Which biaxial strain in the (10-10) plane brings the in-plane stress of Al5InSb6 (P31m) to -2.194 GPa, within 0.200 GPa? Calculations with MACE-MPA-0+D3(BJ), done in MACE, settle this. The available settings are -2.4, -1.2, +1.2 and +2.4 %. No other setting can be run.

Start at +2.4 %. The run gives 2.169 GPa.

The value is too high. We know that more stretching needs more tensile stress. So we move to -1.2 %. The result is -1.109 GPa.

Drawing a straight line through the last two results points to about -2.4 %. The next run is at -2.4 %, the nearest possible. It gives -2.193 GPa.

This is close enough. The search stops.